Adjusting strain along [001] under uniaxial stress to reach a specified mean nearest-neighbour distance in TaSiC2 (Pm)

Which strain along [001] under uniaxial stress gives TaSiC2 (Pm) a mean nearest-neighbour distance of 1.933 Å, to within 0.001 Å? This is determined by calculations with r2SCAN in VASP. Runs are possible at -2.25, -1.5, -0.75 and 0 % only.

Starting at 0 % gives 1.942 Å. The current value is too high. Since stretching a crystal usually moves its atoms apart, the next run uses -1.5 %, which gives 1.936 Å. A linear estimate from the last two runs puts the target near -2.25 %. The next run is at -2.25 %, the closest setting available, and gives 1.933 Å. This matches the target within tolerance. Three runs in total.